Biaxial strain in the (0001) plane as a route to a target density in Sc4Al3N7 (R-3m)

Which biaxial strain in the (0001) plane gives Sc4Al3N7 (R-3m) a density of 4.138 g/cm³, within 0.010 g/cm³, is determined here by calculations with PBEsol in VASP. Runs could be performed at -2, -1, 0, +1 and +2 % and at no other settings.

The search begins at 0 %, which gives 4.271 g/cm³.
Here the value was too high, and stretching a crystal usually lowers its density. The next setting chosen on that basis was +1 %, giving 4.202 g/cm³.
By a linear estimate from the last two runs, the target lies at about +1.9 %. At +2 %, the nearest setting available, the value is 4.136 g/cm³.
That result is within the tolerance, and no further runs were needed.

For reference, the following table gathers every run described above in the sequence in which it was made.

| strain (%) | density (g/cm³) |
|---|---|
| 0 | 4.271 |
| 1 | 4.202 |
| 2 | 4.136 |